Using PBE in Quantum ESPRESSO, I vary the biaxial strain in the (0001) plane until the volume per atom of Hf2S (P6_3/mmc) is 19.14 Å³ to within 0.03 Å³. I can only run the calculations at -2.4, -1.6, -0.8 and 0 %.

First setting tried: -2.4 %. Result: 18.94 Å³. Result is too low. From physics, stretching a crystal usually gives it more volume. Next I ran -0.8 %, and it gave 19.34 Å³. The last two runs, joined by a straight line, point to about -1.60 %. The closest I can take is -1.6 %, which gives 19.14 Å³. This is within tolerance, so the search ends after three runs.